**Finding the pressure at which RbGeI3 (cubic perovskite) reaches a target minimum direct gap**

The task is to find the pressure at which RbGeI3 (cubic perovskite) has a minimum direct gap of 0.21 eV, to within 0.02 eV. Each run uses r2SCAN in the unnamed plane-wave code. Runs can only be done at 0, 0.5, 1, 1.5 and 2 GPa. Nothing in between is available.

Starting at 0 GPa, the calculation returns 0.57 eV. With the first run at an extreme setting giving too high a value, there was only one way to go, and 1 GPa was run next, giving 0.38 eV. Joining the last two results by a straight line gives about 1.89 GPa for the target. At 2 GPa, the nearest setting, the result is 0.21 eV. That is close enough to the target of 0.21 eV, so the search stops here after three runs.